To find a crystal with a work function of 5.11 eV, within 0.03 eV, among 9 films that contain germanium, the candidates are calculated successively with PBEsol in VASP. Previous calculations supply the following values of the mean nearest-neighbour distance for the candidates.

```
candidate	crystal structure	film	mean nearest-neighbour distance (Å)
Ni3Ge(111)	Cu3Au type	4.1 Å	2.4357
Si4GeC(010)	Imm2	5.4 Å	2.1412
Ni2SiGe(100)	P2_1	9.2 Å	2.3316
Pt2SiGe(010)	P2_1/m	7.3 Å	2.3967
ZnGeAsP(11-20)	R3m	5.9 Å	2.3152
NiPtSiGe(100)	Pmn2_1	3.5 Å	2.3584
SrNi2Ge2(100)	I4/mmm	12.4 Å	2.4828
Co2SiGe(100)	P2_1	4.5 Å	2.3176
Sc2CdAgGe2(10-10)	–	8 Å, Cd at the surface	2.6937
```

Among films that contain germanium, a larger mean nearest-neighbour distance has in earlier results mostly gone together with a smaller work function. The search draws on this tendency.

The first candidate is Ni2SiGe(100), for which the work function comes out as 4.67 eV. To raise the result, the search moves to a smaller mean nearest-neighbour distance, selecting Si4GeC(010) (2.1412 Å). The value obtained is 5.11 eV. With this value, the crystal meets the target of 5.11 eV and the search is complete after two runs.